With PBE+D3 in SIESTA, the effective electron mass of 10 crystals that contain oxygen is calculated in turn to find one within 0.01 mₑ of 0.39 mₑ. All structures had first been relaxed, using PBE.

For each candidate, the band gap is known from earlier calculations:

| candidate | structure | band gap (eV) |
|---|---|---|
| BaCaLuAsO6 | P4_2/mmc | 3.0 |
| AlInCdO4 | R3m | 0.9 |
| Ba6Na2BiSbO12 | R-3 | 1.8 |
| MgZn5O6 | Cm | 1.3 |
| LaAl3O6 | R3 | 4.6 |
| MgZn2CdO4 | R3m | 0.6 |
| KLaSn2O6 | P4/mmm | 0.9 |
| Al2O3 | R-3c | 5.7 |
| AlGaIn2O6 | R3 | 1.9 |
| SnSiO4 | P-42_1m | 1.5 |

For crystals that contain oxygen, earlier results link a larger band gap to a larger effective electron mass in most cases, which guides the choice of candidate.

First comes AlGaIn2O6, which gives 0.21 mₑ. That is too low, so a crystal with a larger band gap comes next: BaCaLuAsO6, with 3.0 eV. It gives 0.36 mₑ. Too low. Moving to a larger band gap, the next candidate is LaAl3O6 (4.6 eV), which yields 0.39 mₑ. LaAl3O6 gives 0.39 mₑ, which meets the target.